**Pressure required for a target density in Cu (fcc)**

Cu (fcc): the pressure is sought at which the density equals 10.00 g/cm³ within 0.04 g/cm³. Runs use LDA in the unnamed plane-wave code. The available settings are limited to -2, -1, 0, 0.9, 2.1, 4.5, 9, 15, 22.5 and 30 GPa.

At 0 GPa the result is 9.69 g/cm³. The last result was too low. Given that pressure raises the density, 0.9 GPa is chosen next. It yields 9.74 g/cm³.

The last two runs, joined by a straight line, put the target near 5.58 GPa. The run at 4.5 GPa, the closest setting available, gives 9.92 g/cm³. Right direction, too short a step. The next run, at 9 GPa, gives 10.12 g/cm³. The search ends without a match. Settings 4.5 GPa and 9 GPa are adjacent and bracket the target of 10.00 g/cm³. Neither result is within tolerance. Closest: 4.5 GPa, with 9.92 g/cm³. A straight line between them gives about 6.30 GPa.

The table gives every run in chronological order.

```
pressure (GPa)  density (g/cm³)
0                          9.69
0.9                        9.74
4.5                        9.92
9                         10.12
```